**Looking through crystals that contain strontium for a given Debye temperature**

This entry records a search among 11 crystals that contain strontium for a Debye temperature of 289 K, within 10 K. I run MACE-MPA-0 in MACE 0.3.16 for one candidate at a time.

The mean nearest-neighbour distance of each candidate is known from earlier calculations:

| candidate | structure | mean nearest-neighbour distance (Å) |
|---|---|---|
| SrTi2PbO6 | Amm2 | 1.9949 |
| BaSrCuO3 | Pmmm | 2.2013 |
| Sr2HfPbO6 | Fm-3m | 2.2476 |
| SrCaAu4O8 | I-4 | 2.1109 |
| Sr2MgPd2 | C2/c | 2.9388 |
| SrZn2SbAs | P3m1 | 2.7488 |
| SrTiAl2O6 | P4/mmm | 1.9784 |
| SrSnPb | P6_3/mmc | 3.1521 |
| Sr2TiOsS6 | I4/m | 2.5251 |
| Sr2ZrNbO6 | P4/mmm | 2.2254 |
| Ba2SrSn3O9 | Cmmm | 2.2445 |

I rely on a trend seen in earlier results for crystals that contain strontium: those with a larger mean nearest-neighbour distance mostly have a lower Debye temperature.

Starting with SrTi2PbO6, I obtain a Debye temperature of 365 K. That is too high, so I take a crystal with a larger mean nearest-neighbour distance: BaSrCuO3, with 2.2013 Å. It gives 371 K. BaSrCuO3 did not behave as the rule of thumb predicts and moved the value away from the target. I conclude that the mean nearest-neighbour distance is not everything and continue. To bring the value down I go to a larger mean nearest-neighbour distance: Sr2TiOsS6 at 2.5251 Å gives 289 K. The result is close enough to 289 K, which makes this the crystal I was after.